We search 16 crystals of space group Pm for a minimum direct gap of 0.64 eV, allowing a tolerance of 0.08 eV. Each candidate is treated individually with Quantum ESPRESSO at the rev-vdW-DF2 level. The candidates and their known mean atomic mass are listed as follows.

| candidate | mean atomic mass (u) |
|---|---|
| W4Te7S | 138.38 |
| AlB5N6 | 13.76 |
| WSiAs2O8 | 40.81 |
| Pb8Te3Se4S | 149.27 |
| WSiSb2O8 | 48.62 |
| HfPtSe3S | 107.09 |
| WMo3Te6Se2 | 116.27 |
| Mo2TeSe2S | 84.92 |
| Ge5Sn3Se5S3 | 75.64 |
| WMoO6 | 46.97 |
| WMoBr4O4 | 66.34 |
| GeSn3Se4 | 93.08 |
| WSiBi2O8 | 63.16 |
| Pb8Te2Se5S | 146.23 |
| Ge4S3O | 50.34 |
| SiAs2TeO8 | 36.13 |

Within crystals of space group Pm, a higher mean atomic mass has mostly been found together with a smaller minimum direct gap in previous results, and this observation informs which candidate is examined next.

The initial candidate, SiAs2TeO8, returns a minimum direct gap of 1.97 eV.

The value lies above the target. The next candidate, HfPtSe3S, has a higher mean atomic mass of 107.09 u and gives 0.68 eV.

This crystal is therefore the one sought, and the search ends after two runs.